Search among films that contain arsenic for a given ionisation energy

Among 12 films that contain arsenic, one with an ionisation energy of 5.597 eV, within 0.040 eV, is sought. Each candidate gets its own PBE+D3 calculation in SIESTA 5.4.2. The crystal structures had been relaxed with PBE before these calculations.

Known band gap of the candidates, taken from earlier calculations:

\begin{tabular}{lrrr}
\hline
candidate & crystal structure & film & band gap (eV) \\
\hline
AlInAs2(11-20) & R3m & 4.2 Å & 1.86 \\
Ga5As3P2(11-20) & R3m & 4.0 Å & 1.79 \\
Al3As2P(11-20) & P3m1 & 4.0 Å & 2.10 \\
AlGa3Sb2As2(11-20) & P3m1 & 6.3 Å & 0.54 \\
Al2In3SbAs4(11-20) & R3m & 8.6 Å & 1.09 \\
Na2LiGaAs2(110) & Cmce & 4.6 Å & 0.86 \\
Al2AsP(11-20) & R3m & 11.9 Å & 1.12 \\
Al4BiSbAs2(11-20) & R3m & 8.5 Å & 0.80 \\
AlGaInAs3(010) & Cm & 8.3 Å & 1.33 \\
Al5As4P(11-20) & R3m & 6.0 Å & 0.32 \\
GaInAsP(11-20) & P3m1 & 6.2 Å & 1.11 \\
Mg2As2O7(110) & C2/m & 5.2 Å & 3.14 \\
\hline
\end{tabular}

The choice follows earlier results for films that contain arsenic: those with a larger band gap mostly have a higher ionisation energy as well.

AlGa3Sb2As2(11-20) is calculated first and gives 4.912 eV. Since the value is too low, Al2AsP(11-20) is tried next for its larger band gap of 1.12 eV. It gives 5.361 eV. Following a straight line through the last two results, a band gap of about 1.42 eV should fit. AlGaInAs3(010), with 1.33 eV, is the nearest remaining and gives 5.030 eV. The result for AlGaInAs3(010) moved away from the target, against the rule of thumb, so the band gap is not all that counts. The search goes on. To raise the result, the next crystal has a larger band gap: AlInAs2(11-20), at 1.86 eV. Its calculation gives 5.324 eV. A linear estimate from the last two results points to a band gap near 2.35 eV. The closest remaining candidate is Al3As2P(11-20), at 2.10 eV, which gives 5.616 eV. This is the crystal sought, and the search ends.